This section looks for one among 15 crystals of space group R-3m with an elastic constant C12 of 40.6 GPa, within 5.0 GPa. Candidates are calculated one at a time with MACE-MPA-0+D3(BJ) in MACE.

Earlier calculations give the volume per atom for every candidate. They are listed below.

```
candidate,volume per atom (Å³)
Li7Ag2N3,11.347
LiCoO2,8.266
NaN3,15.422
Bi2Se3,28.286
Si4BiSb3O14,10.736
InCuO2,14.043
KSbS2,25.814
Y2Te2S,29.353
La2GeCl2,29.350
YSc2In2N5,12.383
Si5PbN8,9.423
Sc4GaN5,10.818
Mg3Zn2O5,9.599
HfSi5N8,9.116
Y2AlIn2N5,12.462
```

The choice is guided by earlier results. For crystals of space group R-3m, those with a larger volume per atom mostly show a lower elastic constant C12.

1. The first calculation is for Bi2Se3. Its elastic constant C12 is 30.0 GPa.
2. Since this is too low, KSbS2 is chosen next. Its volume per atom, 25.814 Å³, is smaller. It gives 28.1 GPa.
3. This is further from the target than before, although the rule of thumb said otherwise. The case of KSbS2 shows that the volume per atom is not all that counts. The search goes on. Going to a smaller volume per atom because the value is too low: NaN3, volume per atom 15.422 Å³, result 13.7 GPa.
4. For NaN3, the value moved away from the target, against the rule. The volume per atom alone does not decide the result. The search continues. Since we are below the target, we move to a smaller volume per atom and try Li7Ag2N3, with a volume per atom of 11.347 Å³. This gives 39.7 GPa.

This crystal fits. Four runs were made in all.